Which of the crystals of space group R3 has the desired formation energy?

Which of the 12 crystals of space group R3 has a formation energy within 0.090 eV/atom of −2.192 eV/atom? I calculated the candidates in turn with PBE, using CP2K. From earlier calculations, the volume per atom is already available for all candidates:

```
candidate	volume per atom (Å³)
NbAg2BiO6	14.43
Al2GaInO6	10.20
AlInGeSnO6	12.20
LiTa2CuO6	10.99
Y2ScBiO6	14.64
AlGa2InSe6	23.25
MgTiGeSnO6	12.21
Sr2CaGa3Si3H3	18.55
Al3GaO6	9.09
LiTa2AuO6	11.79
CrAl3O6	9.06
LiTa2AgO6	11.77
```

As a guide, earlier results for crystals of space group R3 suggest that a larger volume per atom usually goes with a higher formation energy, and candidates are chosen on that basis. The first candidate is LiTa2AgO6, with a calculated formation energy of −2.414 eV/atom. The value is too low. Moving to a larger volume per atom, the next candidate was MgTiGeSnO6, with 12.21 Å³, and it gave −2.019 eV/atom. The value is too high. Moving to a smaller volume per atom, the next candidate was LiTa2AuO6, with 11.79 Å³, and it gave −2.246 eV/atom. This crystal is accordingly the one that was being looked for, and no further candidates need to be examined.